For Pd (P6_3/mmc), I look for the biaxial strain in the (0001) plane at which the density comes to 11.46 g/cm³, within 0.02 g/cm³, using PET-OMat-S in UPET. The available runs cover 0, +1, +2 and +3 %, with nothing in between.

At 0 %, the first run comes out at 11.51 g/cm³. So far the value comes out too high. I choose +2 % next because stretching a crystal usually lowers its density, and it gives 11.27 g/cm³. The target sits between what 0 % and +2 % give. I run +1 %, between them, which gives 11.39 g/cm³. Although 11.46 g/cm³ falls between the results for the neighbouring settings 0 % and +1 %, neither of them comes within the tolerance, so the search ends without a match. Of the two, 0 % comes closest with 11.51 g/cm³, and interpolating linearly between them puts the target near +0.4 %.